### Which of the films with (11-20) faces has the wanted density of states near the Fermi level

We search 12 films with (11-20) faces for a density of states near the Fermi level of 0.51 states/eV per atom, within 0.02 states/eV per atom. Candidates are calculated one by one with PBEsol in the unnamed plane-wave code. From earlier calculations, the candidates have these mean nearest-neighbour distances:

| candidate | crystal structure | film | mean nearest-neighbour distance (Å) |
|---|---|---|---|
| In2AgAuO4(11-20) | P-6m2 | 8.2 Å | 2.0553 |
| NbGe2(11-20) | P6_222 | 10.7 Å | 2.6326 |
| TaNbN2(11-20) | P-6m2 | 4.4 Å | 2.0226 |
| AuPt(11-20) | WC type | 6.9 Å | 2.6519 |
| Ni2AsP(11-20) | P-6m2 | 5.2 Å | 2.2386 |
| TiSnSe(11-20) | P3m1 | 8.4 Å | 2.5636 |
| ScIn3C3(11-20) | P-6m2 | 3.8 Å | 2.1798 |
| Re3N(11-20) | P-6m2 | 4.2 Å | 2.1268 |
| V3Al2WC2(11-20) | P3m1 | 4.4 Å | 2.1223 |
| SrLa(11-20) | WC type | 7.7 Å | 3.5346 |
| NbVC2(11-20) | P-6m2 | 7.3 Å | 2.0199 |
| Ni2SbAs(11-20) | P-6m2 | 11.3 Å | 2.4081 |

A guide for films with (11-20) faces: when the mean nearest-neighbour distance is larger, the density of states near the Fermi level is mostly higher. Earlier results show this.

The first calculation, for Ni2AsP(11-20), gives a density of states near the Fermi level of 0.68 states/eV per atom. That is too high. So we take a crystal with a smaller mean nearest-neighbour distance: In2AgAuO4(11-20), at 2.0553 Å. It gives 0.09 states/eV per atom. A linear estimate from the last two points gives a mean nearest-neighbour distance of about 2.1858 Å. Of those left, ScIn3C3(11-20) comes nearest, with 2.1798 Å. It gives 0.49 states/eV per atom. The target was 0.51 states/eV per atom, and this crystal meets it. We stop after three runs.